# The Young's modulus of crystals that contain aluminium: a search for a given value

Calculations with PET-OMat-S+D3(BJ) in UPET 0.3.1 were made, one candidate at a time, to find which of 12 crystals that contain aluminium reached a Young's modulus of 91 GPa, within 9 GPa. Earlier calculations had provided the mean nearest-neighbour distance for every candidate. These values are given in the following table.

```
candidate,structure,mean nearest-neighbour distance (Å)
AlGa3In4N8,Pm,2.00
ScAlGaN3,Imm2,2.07
AlGaInSb3,Cm,2.69
Al3SbAs2,P3m1,2.49
Al5InP6,C222,2.37
AlGa4N5,Cm,1.93
AlSe,P6_3mc,2.46
AlInAs2,P-4m2,2.51
Al3Ga5Sb6As2,Pm,2.57
Al4As3P,P-43m,2.41
AlIn4As5,I-4m2,2.59
Al2InAsP2,I-4m2,2.42
```

For crystals that contain aluminium, a larger mean nearest-neighbour distance had mostly coincided with a lower Young's modulus in earlier results, so candidates were selected with this in mind.

Starting with AlInAs2, the Young's modulus was found to be 79 GPa.

To bring the value up, the search moved to a smaller mean nearest-neighbour distance: Al3SbAs2, with 2.49 Å, gave 89 GPa.

The calculation for Al3SbAs2 gave 89 GPa, which met the target of 91 GPa after two runs.